Calculations with PBE in the unnamed plane-wave code are used to find the biaxial strain in the (001) plane at which the mean nearest-neighbour distance of KYAg8 (C2/m) equals 2.842 Å to within 0.003 Å. Only the settings -4.5, -3, -1.5 and 0 % were available for the runs.

At -1.5 %, the first run yields 2.864 Å. It is known that stretching a crystal usually moves its atoms apart. With the present value too high, the next run therefore uses -4.5 %, which yields 2.826 Å.

Linear estimation from the last two runs gives about -3.2 %. Of the available settings, -3 % lies nearest, and it yields 2.843 Å. Since this result is close enough to the target of 2.842 Å, the search ends.